# Matching a target minimum direct gap within a set of crystals that contain magnesium

Among 11 crystals that contain magnesium, one with a minimum direct gap of 3.6 eV, within 0.1 eV, was searched for by calculating candidates one by one with RPBE in SIESTA 5.4.2. Prior to these calculations, all structures were relaxed with PBE.

Already known for all candidates, the mean atomic mass is shown below.

| candidate | mean atomic mass (u) |
|---|---|
| MgTi2O5 (Cmcm) | 25 |
| MgZn4CdO6 (P3m1) | 41 |
| MgZnSiGeO6 (R3) | 29 |
| MgTiO3 (R-3) | 24 |
| MgZn4Te5 (R3m) | 92 |
| KMgAs (P4/nmm) | 46 |
| Mg2ZnCd4HgTe8 (Imm2) | 112 |
| Mg5CdO6 (P2/m) | 27 |
| Mg2Zn2HgTe5 (R3m) | 102 |
| MgZn6O7 (Cm) | 38 |
| Mg2Cd2HgSe5 (P3m1) | 87 |

Earlier results for crystals that contain magnesium show that those with a higher mean atomic mass mostly have a smaller minimum direct gap, and this trend guided the choice of candidates. Starting with Mg5CdO6, we obtain a minimum direct gap of 2.9 eV. The result falls short of the target. Moving to a lower mean atomic mass, we calculated MgTiO3 (24 u) and obtained 3.6 eV. No other candidates were needed, because this crystal meets the target of 3.6 eV within the tolerance.